## Biaxial strain in the (001) plane as a handle on the maximum atomic spin moment of Fe2CoPd (P4/mmm)

At which biaxial strain in the (001) plane does the maximum atomic spin moment of Fe2CoPd (P4/mmm) come to 2.83 μB, within 0.01 μB? Calculations with PBE in Quantum ESPRESSO answer this. Keep in mind that calculations are possible at -3.6, -2.4, -1.2 and 0 % only.

A first calculation at 0 % yields 2.91 μB.

Since the starting setting was an extreme one and its result came out too high, the search can only move in one direction. Trying −2.4 % gives 2.86 μB.

Next, a linear estimate from the last two runs gives about −3.8 %, so the run is made at −3.6 %. It gives 2.83 μB.

With this, the result is within the tolerance and we stop after three runs.